Searching crystals that contain germanium for a target minimum direct gap

Among 11 crystals that contain germanium, we look for one with a minimum direct gap of 2.1 eV within 0.1 eV, calculating the minimum direct gap with LDA in GPAW for one candidate at a time.

Previous calculations already determine the mean nearest-neighbour distance for every candidate, which the table summarises.

```
candidate,structure,mean nearest-neighbour distance (Å)
Si3Ge,R-3m,2.355
SiGe,C2/m,2.361
CaGeO3,cubic perovskite,2.009
GeSe2,P3_221,2.376
Hf3GeO8,P-43m,1.945
Si7Ge,P3m1,2.346
ZrGeO4,I4_1/a,1.835
Si5Ge3,P-4m2,2.370
MgGeS3,R-3,2.393
Hf2GeSnO8,Cmm2,1.965
GeC,zinc blende,1.967
```

Earlier results for crystals that contain germanium show that those with a larger mean nearest-neighbour distance mostly have a smaller minimum direct gap. This guides the choice of candidates.

Our first calculation, for ZrGeO4, gives a minimum direct gap of 4.0 eV. To bring the result down, we take a crystal with a larger mean nearest-neighbour distance, namely CaGeO3 at 2.009 Å. Its result is 2.0 eV. This crystal is the one the search looks for, so it ends here.